This section searches 13 crystals that contain rubidium for one with a maximum zone-centre phonon frequency without LO shift of 744.1 cm⁻¹, to within 30.0 cm⁻¹. Candidates are calculated one at a time with MACE-MPA-0 in MACE 0.3.16.

Earlier calculations give the volume per atom for each candidate, as shown in the following table.

```
candidate            volume per atom (Å³)
RbAu3O2 (P-3m1)                    27.803
RbKNb2O6 (R3m)                     14.069
Rb2Sr8Si3S5 (Fmm2)                 30.639
RbNaO (P4/nmm)                     22.999
Rb2PdCl4 (P4/mmm)                  35.363
Rb2Li2Br2O (I4/mmm)                25.332
RbLi2Sb (Heusler)                  25.042
Rb3Sb (P6_3/mmc)                   50.224
RbYTe2 (P6_3/mmc)                  38.184
RbLiNb2O6 (R3)                     16.960
RbPb2IO6 (Fm-3m)                   17.350
RbGaSiO4 (P6_3)                    16.197
RbPt2S3 (R-3m)                     25.314
```

Among crystals that contain rubidium, earlier results show that those with a larger volume per atom mostly have a lower maximum zone-centre phonon frequency without LO shift. This trend guided the choice of candidates. Starting with RbPt2S3, the calculated maximum zone-centre phonon frequency without LO shift is 332.2 cm⁻¹. With the result too low, RbKNb2O6 is chosen next for its smaller volume per atom of 14.069 Å³. It gives 845.4 cm⁻¹. A straight line through the last two results puts the target at a volume per atom of about 16.289 Å³. Of the remaining candidates, RbGaSiO4 comes nearest, with 16.197 Å³, and it gives 1044.2 cm⁻¹. Against the rule of thumb, RbGaSiO4 lies further from the target than the previous candidate. Evidently the volume per atom is not all that counts, and further candidates are considered. Since the result lies above the target, the next candidate should have a larger volume per atom. This is RbLi2Sb, with 25.042 Å³, and its calculation gives 221.7 cm⁻¹. The last two results define a straight line that reaches the target at a volume per atom of about 19.424 Å³. Of the candidates not yet calculated, RbPb2IO6 (17.350 Å³) is closest, and its result is 719.8 cm⁻¹. Since this lies within the tolerance, the crystal in question is the one sought, and the search stops after five runs.